Which of 12 films that contain indium has an ionisation energy of 5.153 eV, within 0.080 eV? To answer this, the ionisation energy is calculated for one candidate at a time with LDA in SIESTA. The calculations start from structures previously relaxed with PBE. Known from earlier calculations, the band gap of the candidates is as follows.

```
candidate,crystal structure,film,band gap (eV)
MgGaInO4(11-20),R3m,8.5 Å,1.54
ScInO3(11-20),R3c,8.2 Å,1.88
AlIn2SbAs2(100),Imm2,8.7 Å,0.89
Li2InCuP2(001),–,"7 Å, Li at the surface",0.63
GaInAs2(11-20),R3m,8.4 Å,0.92
AlGaIn2N4(11-20),P3m1,8.4 Å,0.78
AlIn2Sb3(100),I-4m2,9.2 Å,0.77
InAlN2(11-20),P3m1,5.0 Å,0.65
InAlSb2(11-20),R3m,9.1 Å,0.88
AlGa2In2As5(11-20),R3m,6.3 Å,0.45
In3As2P(11-20),P3m1,4.3 Å,1.65
AlInO3(100),C2/m,12.8 Å,2.23
```

Previous results show a trend within films that contain indium: a larger band gap mostly goes with a higher ionisation energy. The search uses this to choose.

As a starting point, ScInO3(11-20) is calculated, giving an ionisation energy of 6.807 eV. This is too high, so a crystal with a smaller band gap comes next: AlIn2SbAs2(100), whose band gap is 0.89 eV. It gives 4.993 eV. According to a linear estimate from the last two results, the target corresponds to a band gap of about 0.98 eV. The nearest remaining candidate is GaInAs2(11-20), at 0.92 eV, which yields 5.124 eV. The result matches the target of 5.153 eV within the tolerance, so this is the crystal that was looked for.